Search over biaxial strain in the (0001) plane for a target mean nearest-neighbour distance of WMoS4 (P-3m1)

Calculations with CHGNet 0.3.0+D3(BJ) in the chgnet package were used to find the biaxial strain in the (0001) plane giving WMoS4 (P-3m1) a mean nearest-neighbour distance of 2.3965 Å, within 0.0007 Å. The set of settings was fixed in advance at -3, -2, -1 and 0 %, so runs could be made at these values only.

A first run at 0 % gave 2.4081 Å. The value so far was too high. Since stretching a crystal usually moves its atoms apart, the next run used −1 %, which gave 2.4028 Å. From the last two runs, a linear estimate pointed to about −2.2 %. At −2 %, the nearest setting available, the result was 2.3963 Å. The result fell within the tolerance, and no further runs were needed.